Which of these 9 crystals of two elements has a density of 2.272 g/cm³, give or take 0.200 g/cm³? We work through them one by one with r2SCAN runs in the unnamed plane-wave code.

The candidates with their known mean atomic mass:

```
candidate    structure  mean atomic mass (u)
SiTe2        CdI2 type                  94.4
SiAs3       Cu3Au type                  63.2
CO2               Imma                  14.7
SrY2             Pn-3m                  88.5
MoSb2           P6/mmm                 113.2
BiP        zinc blende                 120.0
TiSi3       Cu3Au type                  33.0
Al2Cu           P6/mmm                  39.2
Bi2Te         I4_1/amd                 181.9
```

For crystals of two elements, past results show mean atomic mass and density mostly rising together: a higher mean atomic mass, a higher density. That steers the search.

The first run is SiTe2, giving 5.312 g/cm³. Since the value exceeds the target, the next candidate is CO2, whose mean atomic mass is lower at 14.7 u. Its result is 2.217 g/cm³. That matches 2.272 g/cm³ within the tolerance, so this is our crystal.